### Selecting from crystals that contain hafnium by target formation energy

Among 12 crystals that contain hafnium, the task is to find a crystal whose formation energy is -0.90 eV/atom to within 0.03 eV/atom. The formation energy is calculated with PET-OMat-S, in UPET, candidate by candidate.

Earlier calculations supply the mean nearest-neighbour distance for the candidates, tabulated here.

```
candidate	structure	mean nearest-neighbour distance (Å)
Hf5NbC3	P31m	2.2480
HfSiS4	I4_1/amd	2.2174
Hf4CN	Cmmm	2.2584
Hf3RuN2	Cc	2.1669
Zr2HfAlN	Cmcm	2.3846
HfTi4Ta3Si8	Pmm2	2.6098
HfTaGa4	Pmmm	2.6480
HfTiN2	P-3m1	2.2256
Hf2CoCuGe2	R3m	2.4989
Hf4Co7Ge6	Im-3m	2.5123
Hf3Co4Ni2Si6	Fmmm	2.3662
HfTi	C2/m	2.9689
```

Earlier results for crystals that contain hafnium show that those with a larger mean nearest-neighbour distance mostly have a higher formation energy, which guides the choice.

First comes HfTi4Ta3Si8. Its formation energy is -0.41 eV/atom.

That is too high. The next candidate has a smaller mean nearest-neighbour distance: Zr2HfAlN (2.3846 Å), which gives -1.00 eV/atom.

Too low, so the search moves to a larger mean nearest-neighbour distance and takes Hf2CoCuGe2, with 2.4989 Å. The result is -0.52 eV/atom.

Search closed without a match. On the results so far and the rule guiding the search, the wanted crystal should have a mean nearest-neighbour distance between 2.3846 Å and 2.4989 Å, but none of the untried candidates falls within that range. The nearest result was that of Zr2HfAlN, at -1.00 eV/atom.